The strain along [001] under uniaxial stress at which the transverse strain of TaNb3O8 (Cmmm) reaches -0.33 %, within 0.03 %, is sought by calculations with PBEsol in the unnamed code. No settings other than -1, -0.5, +0.5 and +1 % can be used for runs.

The first run, at -0.5 %, gives 0.16 %. Because a crystal that is stretched in one direction usually shrinks across it, and the value so far is too high, the search was moved to +0.5 %. A value of -0.16 % was found. By linear estimate, the target should be reached at about +1.03 %. The next run is therefore made at +1 %, which gives -0.33 %. The search is concluded after three runs. The setting +1 % gives -0.33 %, which meets the target of -0.33 %.